## How the band gap of BN (Fmm2) depends on biaxial strain in the (010) plane: status of the search

My target is a band gap of 4.14 eV for BN (Fmm2), with a tolerance of 0.01 eV. I vary the biaxial strain in the (010) plane and calculate each setting with HSE03 in VASP 6.6.1. The crystal structures used here had already been relaxed with rev-vdW-DF2 before I ran these calculations. I have set up calculations at 0, +1.5, +3 and +4.5 % only. Settings between these values are not possible.

At 0 % I get 4.42 eV. Since the first value, taken at one end of the available settings, was too high, the remaining candidates all lie on a single side. Next comes +3 %, and it gives 4.23 eV. The linear estimate from the last two runs is about +4.4 %. At +4.5 %, the nearest setting I can use, the result is 4.14 eV. That is close enough to the target of 4.14 eV, and the search ends here.